Tuning the mean nearest-neighbour distance of WS2 (single layer) by biaxial strain in its plane

The question is at which biaxial strain in its plane the mean nearest-neighbour distance of WS2 (single layer) reaches 2.4283 Å, within 0.0020 Å. It is answered by calculations with Stillinger-Weber in LAMMPS. At settings other than 0, +1, +2 and +3 %, no runs could be done.

At 0 %, the first calculation yields 2.3896 Å.

The current result is too low, and stretching a crystal usually moves its atoms apart. This fixes the side on which the next setting is chosen. At +2 % the calculation gives 2.4155 Å.

Drawing a straight line through the two most recent results gives an estimate of about +3.0 %. At the nearest available setting, +3 %, the value is 2.4284 Å.

The result therefore agrees with the target of 2.4283 Å within the tolerance, and no further run is needed.